Search over biaxial strain in the (010) plane for a chosen mean nearest-neighbour distance of Ta5Ag3 (C2/m)

The question is which biaxial strain in the (010) plane brings the mean nearest-neighbour distance of Ta5Ag3 (C2/m) to 2.7497 Å, within 0.0020 Å. Each run uses MACE-MPA-0 in MACE. The search is limited to runs at -0.8, 0, +0.8 and +1.6 %.

Starting at 0 % gives 2.7342 Å. The current value is too low. As stretching a crystal usually moves its atoms apart, the search steps to +1.6 % and obtains 2.7638 Å. On a straight line through the last two points, the target lies at about +0.84 %. A run at the nearest setting, +0.8 %, gives 2.7485 Å. That meets the target of 2.7497 Å within tolerance. The search stops here, after three runs.